# Screening crystals that contain zirconium for a set bulk modulus

Which of 8 crystals that contain zirconium has a bulk modulus of 120 GPa, within 9 GPa? We calculate the bulk modulus with MACE-MPA-0 in MACE, one candidate at a time.

The table below gives the volume per atom for each candidate, taken from earlier calculations.

```
candidate	structure	volume per atom (Å³)
Zr3HfW2N6	P-3m1	11.623
Zr2ZnPt	P4mm	18.736
MgZrS3	Cm	22.465
ZrTiSe3S	Amm2	24.111
ZrTi3Si2Ge2	Pm	16.147
Zr2HfNbN4	P-6m2	11.642
Zr2HfMoC2N2	Pm	12.334
ZrTaN2	P-6m2	11.362
```

Among crystals that contain zirconium, a larger volume per atom usually goes with a lower bulk modulus, according to earlier results. This helps us decide which candidate to try next.

Our first calculation is for Zr2HfNbN4, with a result of 287 GPa. The value lies above the target, so we turn to MgZrS3, whose volume per atom of 22.465 Å³ is larger. It comes out at 19 GPa. Drawing a straight line through the last two results, we expect the target near a volume per atom of 18.386 Å³. The closest remaining candidate is Zr2ZnPt, at 18.736 Å³, which gives 126 GPa. That makes this crystal the one we wanted, and the search is done.